In this section I look for the share of Sn replaced by C that brings the volume per atom of TiFe2Sn (Heusler) to 12.9 Å³, within 0.2 Å³, with calculations done in the unnamed code at the LDA level. Only the settings 0, 25, 50, 75 and 100 % were available for the runs.

Starting at 75 %, the calculation returns 10.2 Å³. This value is lower than the target, and to find out which way to go a second run was made at 25 %, which gives 12.0 Å³. From a linear estimate based on the last two runs, the target should be reached at about 0 %. Running at the nearest available setting, 0 %, gives 12.9 Å³. This meets the target of 12.9 Å³ within the tolerance, which brought the search to an end.

The following table brings together each of these runs, listed in the order they were done.

| share replaced (%) | volume per atom (Å³) |
|---|---|
| 75 | 10.2 |
| 25 | 12.0 |
| 0 | 12.9 |